## Pressure of Ti (diamond) as a function of volume per atom

The question is this. At what volume per atom does the pressure of Ti (diamond) reach 0.2 GPa, within 0.4 GPa? We answer it with LDA calculations in the unnamed plane-wave code. Calculations can be run at 16.947, 17.718, 18.488, 19.258, 20.029 and 20.799 Å³, and at no other setting.

A first calculation at 20.029 Å³ gives −1.3 GPa. The result so far is too low. Physics gives a guide here: a smaller volume means a higher pressure. Following it, we choose 19.258 Å³ and obtain 0.0 GPa. The result falls within the tolerance. No further runs are needed.